### Finding the pressure that brings WSiGe (I4mm) to a chosen lattice parameter c

At which pressure does the lattice parameter c of WSiGe (I4mm) reach 7.97 Å, within 0.01 Å? Calculations with PET-OMat-S in UPET answer this. Each candidate setting must come from this list: 0, 3, 6 and 12 GPa.

At 0 GPa, the calculation returns 8.09 Å. The value so far is too high. Since pressure usually shortens the lattice parameters, the next run moves to 6 GPa, which gives 8.01 Å. Still short of the target, we push on to 12 GPa, which returns 7.95 Å. The search ends without a match. Settings 6 GPa and 12 GPa sit next to each other and their results enclose the target of 7.97 Å, but each falls outside the tolerance. The best available is 12 GPa, giving 7.95 Å. Interpolating linearly between the two puts the target at roughly 10.0 GPa.